My aim was a crystal with a minimum direct gap of 0.9 eV, within 0.2 eV, chosen from 11 crystals that contain silicon. I calculated each candidate's minimum direct gap in turn with LAK in VASP. The structures themselves come from an earlier relaxation with PBE.

Here is the mean atomic mass of each candidate, known in advance:

```
candidate,mean atomic mass (u)
Si2GeN4 (Pm),26.4
WMo2Si6 (C222),60.5
Si5GeN8 (Pm),23.2
SiGe (P6_3mc),50.4
Si4SnC5 (R3m),29.1
Si3N4 (P31c),20.0
K2CdSiSe4 (I-4),66.8
Si3N4 (I-43d),20.0
Si4GeC5 (I-4m2),24.5
HfSi2GeN4O2 (P1),39.5
Si3Sn (P3m1),50.7
```

Earlier results for crystals that contain silicon show that those with a higher mean atomic mass mostly have a smaller minimum direct gap, and I used this to guide my choice.

I started with Si3N4 (I-43d), which gives 5.3 eV. The result is above the target, so I picked WMo2Si6, whose mean atomic mass is higher at 60.5 u. It gives 0.8 eV. That value is what I was looking for, so the search ends with this crystal.